Among 11 magnesium-doped crystals that contain sulfur, we look for one whose change in volume per atom comes to -1.8 % within 0.2 %, calculating the change in volume per atom with PET-OMat-S in UPET for one candidate after another. Previous calculations have already established the distance to the site's neighbours of the candidates, and these values are listed here.

| candidate | crystal structure | defect | mean distance to neighbours (Å) |
|---|---|---|---|
| Al2Hg3S6 | R3 | Mg-doped, cell of 33 atoms | 2.50 |
| CdS | zinc blende | Mg-doped, cell of 32 atoms | 2.48 |
| NaYS2 | R-3m | Mg-doped, cell of 28 atoms | 2.72 |
| Zn3Cd2S5 | R3m | Mg-doped, cell of 30 atoms | 2.48 |
| NaLi2AgS2 | P-4m2 | Mg-doped, cell of 24 atoms | 2.60 |
| NaNbS2 | P6_3/mmc | Mg-doped, cell of 32 atoms | 2.69 |
| ZnHgS2 | Cm | Mg-doped, cell of 36 atoms | 2.51 |
| Co3S4 | Fd-3m | Mg-doped, cell of 28 atoms | 2.48 |
| Cd5HgSe5S | R3 | Mg-doped, cell of 24 atoms | 2.59 |
| CuAgS | Pnma | Mg-doped, cell of 24 atoms | 2.42 |
| ZnCd3Se2S2 | P3m1 | Mg-doped, cell of 32 atoms | 2.58 |

Earlier results for magnesium-doped crystals that contain sulfur show that those with a larger distance to the site's neighbours mostly have a smaller change in volume per atom. This guides the choice among the candidates. A first calculation, for Mg-doped Co3S4, gives 3.5 %. As the last result is too high, we move to Mg-doped NaYS2, whose distance to the site's neighbours is larger at 2.72 Å, and obtain -1.8 %. The value lies within the tolerance, so this is the crystal the search was meant to find.